The target was a minimum direct gap of 4.14 eV, with a tolerance of 0.20 eV, and the candidates were 13 crystals of three elements. Each run used PBE0+D3(BJ)-ATM in the unnamed plane-wave code and covered a single candidate. The structures used here had first been relaxed with a different method, PBE.

We already had the mean atomic mass for all candidates, as shown in the table.

| candidate | mean atomic mass (u) |
|---|---|
| LaPO4 (I4_1/amd) | 39 |
| TiSe2O6 (P2_1/c) | 34 |
| ZnHg4S5 (R3m) | 103 |
| Na3CuI4 (R-3m) | 80 |
| YPO4 (I4_1/amd) | 31 |
| BiPO4 (I4_1/amd) | 51 |
| Na3AuI4 (R-3m) | 97 |
| Zn3CdO4 (P3m1) | 47 |
| HfSe2O6 (P2_1/c) | 48 |
| Na3LiI4 (R-3m) | 73 |
| SnSe2O6 (P2_1/c) | 41 |
| GeSe2O6 (P2_1/c) | 36 |
| ZrHfSe4 (P-4m2) | 98 |

Among crystals of three elements, earlier results showed that the minimum direct gap was mostly smaller where the mean atomic mass was higher. The search followed this trend.

A first run was made for Na3LiI4, giving 5.36 eV. Being too high, the result led to the choice of Na3CuI4, a crystal with a higher mean atomic mass of 80 u, which yielded 4.02 eV. With the value inside the tolerance around the target of 4.14 eV, this crystal was the answer, found after two runs.